Which biaxial strain in the (0001) plane gives Al3SbAs2 (P3m1) a density of 4.023 g/cm³? We accept results within 0.010 g/cm³. The calculations use MACE 0.3.16 with MACE-MPA-0. The available settings are -4.5, -3, -1.5 and 0 %. Runs at any other setting are not possible.

Our first calculation is at 0 %. It yields 3.866 g/cm³. With the value too low, and knowing that stretching a crystal usually lowers its density, we choose −1.5 %. This run gives 3.942 g/cm³.

The linear estimate from the last two runs is about −3.1 %. The closest setting we can use is −3 %. There the result is 4.018 g/cm³. It is within the tolerance. So three runs were enough to reach the target.